Our target is an electron affinity of 3.0 eV, within 0.1 eV, among 10 films with (001) faces. The electron affinity is calculated one crystal at a time with PBE in CP2K 2026.2. The crystal structures had been relaxed beforehand, using PBEsol. For reference, these are the band gaps of the candidates from earlier calculations.

| candidate | crystal structure | film | band gap (eV) |
|---|---|---|---|
| CaMgO4(001) | P2_1/c | 7.8 Å | 3.1 |
| CaF2(001) | Pnma | 7.0 Å | 6.9 |
| MgZnO2(001) | – | 11 Å, Zn at the surface | 1.4 |
| NbNO(001) | P2_1/c | 5.1 Å | 1.7 |
| TiO2(001) | I4_1/amd | 14.3 Å | 1.4 |
| Ag2CO3(001) | P2_1/m | 4.9 Å | 1.5 |
| Sc2TaNbO8(001) | Immm | 10.3 Å | 2.1 |
| ZnSn2O5(001) | Cmcm | 10.3 Å | 0.8 |
| SnF2(001) | P4_12_12 | 6.2 Å | 2.9 |
| PdPtSe4(001) | P2_1/c | 11.8 Å | 0.2 |

We can use a trend from earlier results. For films with (001) faces, the electron affinity is mostly smaller where the band gap is larger.

First up is Sc2TaNbO8(001), with an electron affinity of 4.9 eV. Since the result is above the target, we pick CaMgO4(001), with a larger band gap of 3.1 eV. Result: 1.4 eV. By a linear estimate, the target should sit at a band gap near 2.6 eV. So we try SnF2(001), whose band gap of 2.9 eV is closest, and obtain 2.9 eV. So this is the crystal we wanted, and the search ends here.